For Rb3NaMg4F12 (Im-3m), we look for the biaxial strain in the (111) plane that brings the volume per atom to 13.67 Å³, allowing a tolerance of 0.02 Å³. Each run is a PBE calculation in GPAW. For this question, results are available only for 0, +0.75, +1.5 and +2.25 %.

A first run at +2.25 % gives a value of 14.09 Å³. We know that stretching a crystal usually gives it more volume. With the current value too high, this points to +1.5 % as the next setting, and the run there gives 13.94 Å³.

A linear estimate from the last two runs points to about +0.15 %. The nearest setting we can use is 0 %, and it gives 13.66 Å³. This is within the tolerance, so the search ends here.